# Searching crystals that contain selenium for a given band gap

Which of 9 crystals that contain selenium has a band gap of 0.8 eV, within 0.1 eV? This is answered by calculating the band gap of one candidate at a time, with rSCAN in GPAW. The geometries were not relaxed with the method used for the values here, but with r2SCAN.

The following table shows the mean atomic mass of all candidates, known in advance.

```
candidate     structure  mean atomic mass (u)
LiAlSe2          Pna2_1                    48
LiGaSe2          Pna2_1                    59
Cd2TeSe             R3m                   108
Al4Cu2AsPSe4       C222                    55
Cu3SbSe4          I-42m                    79
Al2GeSe           I-42d                    51
MgHg2Te2Se         P3m1                   127
MnCdSe2              Cm                    81
Mg2ZnCdSe4           Cm                    68
```

Within crystals that contain selenium, previous results show an opposite trend between the two properties: as the mean atomic mass increases, the band gap mostly decreases. The next candidate is chosen with this in mind. First, Cu3SbSe4 is calculated. Its band gap is 0.0 eV. Too low, so the next choice is LiGaSe2, whose mean atomic mass is lower (59 u). The result is 2.7 eV. By a linear estimate from the last two results, the target corresponds to a mean atomic mass near 73 u. The closest remaining candidate is Mg2ZnCdSe4 (68 u), which yields 2.0 eV. This search did not find a matching crystal in three runs. Its results, read together with the search rule, place the wanted mean atomic mass between 68 u and 79 u. No untried candidate has a mean atomic mass within those bounds. The closest value obtained was 0.0 eV, for Cu3SbSe4.